I looked for the biaxial strain in the (001) plane at which LaNbO4 (I4_1/a) has a volume per atom of 14.09 Å³, allowing 0.02 Å³ either way, using PET-MAD-S 1.6+D3(BJ) in UPET. Only the settings 0, +0.5, +1 and +1.5 % can be run, and no values in between.

The starting point was 0 %, where the result was 13.96 Å³. With the result too low, I relied on the fact that stretching a crystal usually gives it more volume. That points towards +1 %, which gave 14.12 Å³. With the target between the values at 0 % and +1 %, I chose +0.5 % in between. It gave 14.04 Å³. No setting meets the requirement. The target of 14.09 Å³ lies between the results for +0.5 % and +1 %, which are neighbouring settings, but neither result is within the tolerance. The closer of the two is +1 %, with 14.12 Å³. A straight line between the two results reaches 14.09 Å³ at about +0.81 %.

The runs described above are listed below in the order in which they were made.

| strain (%) | volume per atom (Å³) |
|---|---|
| 0 | 13.96 |
| 1 | 14.12 |
| 0.5 | 14.04 |